At which share of Na replaced by Li does the refractive index of NaNO2 (Imm2) equal 1.57, within 0.01? Calculations with PBE in VASP settle it. Settings are fixed in advance. They are 0, 33.3, 66.7 and 100 %, and runs are possible at these only.

First run: at 100 %, the value is 1.63.

The first run used the setting at one end of the range. Its value was too high. Only settings on one side remain. The next run uses 66.7 %. It gives 1.57. The target is met. The search ends here, after two runs.